Selecting among films with (11-20) faces that contain sulfur by ionisation energy

Calculations with PBEsol in VASP 6.6.1 are used to find, among 11 films with (11-20) faces that contain sulfur, one whose ionisation energy is 5.9 eV within 0.1 eV. Candidates are taken one at a time.

The table below gives the band gap of each candidate, taken from earlier calculations.

| candidate | crystal structure | film | band gap (eV) |
|---|---|---|---|
| ScAgS2(11-20) | R3m | 5.5 Å | 1.501 |
| Li2Ga2SeS3(11-20) | – | 8 Å, Se at the surface | 1.935 |
| MgCdTeS(11-20) | R3m | 6.5 Å | 1.914 |
| ScCuS2(11-20) | P3m1 | 7.4 Å | 1.392 |
| ZnAlPS(11-20) | R3m | 5.7 Å | 1.152 |
| Mg2TeS(11-20) | P3m1 | 8.6 Å | 2.508 |
| ZnS(11-20) | P6_3mc | 9.5 Å | 2.558 |
| Pb2SeS(11-20) | P3m1 | 5.0 Å | 1.716 |
| GeSnTeS(11-20) | R3m | 8.3 Å | 0.654 |
| LiScS2(11-20) | P-6m2 | 4.3 Å | 1.991 |
| CdPbS2(11-20) | R-3m | 4.0 Å | 1.969 |

Previous work on films with (11-20) faces that contain sulfur shows that a larger band gap usually goes with a higher ionisation energy. Within films with (11-20) faces that contain sulfur, this serves as a guide when choosing which candidate to calculate. The first calculation, for MgCdTeS(11-20), yields 5.7 eV. This is too low, so the next candidate has a larger band gap: LiScS2(11-20), with 1.991 eV. It gives 5.6 eV. With LiScS2(11-20) the result moves the wrong way, so the band gap is only a rough guide. The search continues from here. Since the result falls short of the target, Mg2TeS(11-20) is chosen next for its larger band gap of 2.508 eV. Its value is 5.8 eV. Being within the tolerance, this crystal satisfies the search, and no further candidates are examined.